### Reaching a chosen density of states near the Fermi level in TiH2 (fluorite) by adjusting the thickness of a film with (111) faces

This work finds, by LDA calculations with CP2K, the thickness of a film with (111) faces for which the density of states near the Fermi level of TiH2 (fluorite) equals 0.788 states/eV per atom to within 0.006 states/eV per atom. Before the present calculations, each structure was relaxed with PBE. The accessible settings are limited to 7.7, 12.8, 17.9 and 23 Å.

Starting from 17.9 Å, the result is 0.691 states/eV per atom. This is too low, and one run does not indicate the direction, so a second run at 23 Å follows. It gives 0.667 states/eV per atom.

The wrong direction was taken last time. A run at 7.7 Å returns 0.784 states/eV per atom. This value is within the tolerance, and the search stops here after three runs.